### A search among crystals that contain fluorine for a given maximum zone-centre phonon frequency without LO shift

The question is which of the 14 crystals that contain fluorine reaches a maximum zone-centre phonon frequency without LO shift of 366 cm⁻¹ within 20 cm⁻¹. Each candidate gets its own calculation with PBE in Quantum ESPRESSO 7.5.

Earlier calculations provide the mean nearest-neighbour distance of every candidate. The table shows them.

```
candidate                 mean nearest-neighbour distance (Å)
Cs2BrF (P4/mmm)                                         3.455
RbAlF4 (P4/mbm)                                         2.012
CaLiGaF6 (P-31c)                                        1.981
MgF2 (rutile)                                           2.016
Ca2NF (P-3m1)                                           2.460
Ba2NF (P-3m1)                                           2.798
CdF2 (fluorite)                                         2.377
HgHF (half-Heusler)                                     2.391
CsTlBrF (P4mm)                                          2.884
KCaF3 (cubic perovskite)                                2.422
MgF2 (fluorite)                                         2.164
Tl3BrF2 (P-6m2)                                         2.949
BaCdF4 (P4/mmm)                                         2.488
CsSbF6 (R-3)                                            2.090
```

Earlier results on crystals that contain fluorine give a trend. Where the mean nearest-neighbour distance is larger, the maximum zone-centre phonon frequency without LO shift is mostly lower. The choice of candidate follows it.

The first candidate is CdF2. Its maximum zone-centre phonon frequency without LO shift comes out at 285 cm⁻¹. That is too low. The next candidate has a smaller mean nearest-neighbour distance. It is MgF2 (fluorite), at 2.164 Å, and it gives 381 cm⁻¹. This crystal is the one sought. No further candidates need checking.